For BaTiO3 (P4mm), the pressure is sought at which the mean nearest-neighbour distance equals 2.0855 Å to within 0.0005 Å. Each run uses PBEsol in Quantum ESPRESSO 7.5. The available settings are limited to 0, 2, 4 and 8 GPa.

The search begins at 0 GPa, with a result of 2.0839 Å.

The first run sat at the limit of the available settings and fell short of the target. The next run, with 4 GPa, gives 2.0874 Å.

A straight line through the two latest runs meets the target at roughly 1.8 GPa. The next run is therefore at 2 GPa, the nearest available setting, giving 2.0853 Å.

The result lies within the tolerance, so the search stops here.